# Tuning the lattice parameter c of SnO2 (rutile) by pressure

I need the pressure at which SnO2 (rutile) has a lattice parameter c of 3.2253 Å, with a tolerance of 0.0020 Å. To find it I ran PBE calculations in VASP at several settings. I can run the calculation at 0, 4, 8 and 12 GPa and at no other setting.

My first setting was 8 GPa, which gives 3.2189 Å. Status: the value is too low. From physics, pressure usually shortens the lattice parameters. I therefore ran 0 GPa next, which returned 3.2426 Å. The straight line through the last two results meets the target at about 5.8 GPa. At 4 GPa, the closest setting, the result is 3.2304 Å. The search ends without a match. Between the neighbouring settings 4 GPa and 8 GPa the result crosses 3.2253 Å, but neither run is within tolerance. I record 4 GPa as the closest, with 3.2304 Å, and estimate by straight-line interpolation that 3.2253 Å would be reached at about 5.8 GPa.

The complete run log, in order of execution, is as follows.

| pressure (GPa) | c (Å) |
|---|---|
| 8 | 3.2189 |
| 0 | 3.2426 |
| 4 | 3.2304 |